Using PBE in VASP 6.6.1, we determine the biaxial strain in the (010) plane at which Nb2O5 (Pbam) attains a volume per atom of 17.92 Å³, to within 0.03 Å³. We compute this quantity only at -0.75, 0, +0.75 and +1.5 %.

A first calculation at 0 % gives 17.75 Å³. The value so far is too low. Since stretching a crystal usually gives it more volume, the next run uses +0.75 %, which gives 17.94 Å³. This result lies within the tolerance, and the search ends. By interpolation between the runs, the exact target of 17.92 Å³ corresponds to about +0.671 %.